What we want is the strain along [100] under uniaxial stress at which GaIn3Sb3As (Cm) has a density of 5.686 g/cm³, give or take 0.004 g/cm³. To find it, we run PBEsol calculations in VASP 6.6.1. Our options for the calculation are -1.5, -0.75, 0, +0.75 and +1.5 %. Any answer has to be one of these.

First we try 0 %, which gives 5.652 g/cm³. We are too low at this point. The physics helps here: stretching a crystal usually lowers its density. So we move to -1.5 %, and that gives 5.695 g/cm³. Now we've bracketed it somewhere between -1.5 % and 0 %. The next run is at -0.75 %, between the two, and gives 5.674 g/cm³. Between -1.5 % and -0.75 % the result crosses 5.686 g/cm³, but those are neighbouring settings and neither lands within the tolerance. We stop here. The best we have is -1.5 %, giving 5.695 g/cm³, and a linear estimate puts the crossing at about -1.18 %.